The task: find the strain along [11-20] under uniaxial stress at which the transverse strain of Si3GeSnC3 (P3m1) comes to 0.166 %, within 0.040 %. The runs use GFN1-xTB in tblite. The choice of settings is fixed. Calculations can be done at -1.6, -0.8, +0.8 and +1.6 %, and at no other values.

We start at +1.6 %. The result is -0.345 %. Our value is too low. Because a crystal that is stretched in one direction usually shrinks across it, the search moves toward +0.8 %. That run gives -0.174 %. Draw a straight line through the last two results. It hits the target at about -0.79 %. We run the nearest setting, -0.8 %, and get 0.179 %. Close enough. The target of 0.166 % is reached, and the search ends after three runs.